Finding the pressure that gives Ta (bcc) a chosen volume per atom

For Ta (bcc), the volume per atom should reach 17.4 Å³, within 0.1 Å³. The pressure needed is found with PBEsol in Quantum ESPRESSO. Calculations are available only at 0, 4, 8, 12 and 16 GPa.

The first run, at 0 GPa, gives 17.6 Å³. The value so far is too high. Since pressure lowers the volume per atom, the next setting is 8 GPa, which gives 17.0 Å³. A straight line through the last two runs reaches the target at about 2.7 GPa. The nearest available setting, 4 GPa, gives 17.3 Å³. That is close enough to 17.4 Å³. The search needed three runs in all.